**Targeting a given surface energy within films that contain copper**

Target: a surface energy of 0.851 J/m² within 0.020 J/m², among 9 films that contain copper. Each candidate was calculated individually with PBE+D3 using CP2K.

Values of the mean nearest-neighbour distance from earlier calculations are collected below for all candidates.

| candidate | crystal structure | film | mean nearest-neighbour distance (Å) |
|---|---|---|---|
| MgAl2Cu(010) | Cmcm | 4.6 Å | 2.56 |
| CuBi(11-20) | NiAs type | 6.5 Å | 2.69 |
| GaCuSe2(110) | I-42d | 4.0 Å | 2.37 |
| LaCuSb2(100) | P4/nmm | 4.4 Å | 2.80 |
| Sr2CuO3(001) | Immm | 19.1 Å | 2.16 |
| LaCuSeO(100) | P4/nmm | 8.1 Å | 2.35 |
| CuBiTeO(100) | P4/nmm | 6.0 Å | 2.40 |
| CuAuSn2(010) | Pnnm | 10.9 Å | 2.68 |
| Cu2SeBr(11-20) | R3m | 3.9 Å | 2.33 |

The choice of candidates relied on earlier results for films that contain copper, in which the surface energy is mostly higher where the mean nearest-neighbour distance is larger.

For CuBi(11-20), the first candidate, the calculated surface energy is 0.929 J/m². The result is too high. The next candidate, CuAuSn2(010), has a smaller mean nearest-neighbour distance (2.68 Å) and gives 0.947 J/m². Contrary to the expected trend, the result for CuAuSn2(010) is further from the target. The mean nearest-neighbour distance is therefore not all that counts. Further candidates were calculated. Since the value exceeds the target, MgAl2Cu(010) was taken next because of its smaller mean nearest-neighbour distance of 2.56 Å. The result is 1.350 J/m². Against the rule of thumb, MgAl2Cu(010) lies further from the target. Other factors than the mean nearest-neighbour distance evidently matter. The search continues. Since the value exceeds the target, Sr2CuO3(001) was taken next because of its smaller mean nearest-neighbour distance of 2.16 Å. The result is 0.842 J/m². The result matches the target of 0.851 J/m² within the tolerance, so this is the crystal sought.